The melting point of MoSi2 (I4/mmm) as a function of pressure

Calculations with r2SCAN in VASP 6.6.1 are used to answer one question: at which pressure does MoSi2 (I4/mmm) reach a melting point of 2578 K, within 20 K? Melting points come from a machine-learned potential, with a correction to r2SCAN. Only a fixed set of settings can be run: 0, 2.5, 5 and 7.5 GPa.

We start at 2.5 GPa. The result is 2386 K. We are below the target so far. To learn which way to go, we calculate at 0 GPa as well, which gives 2260 K. That step took us away from the target. We turn around and try 5 GPa, obtaining 2490 K. From the last two points, a straight line predicts the target at roughly 6.9 GPa. At 7.5 GPa, the nearest available setting, we get 2590 K. That is close enough to 2578 K, and we can stop here.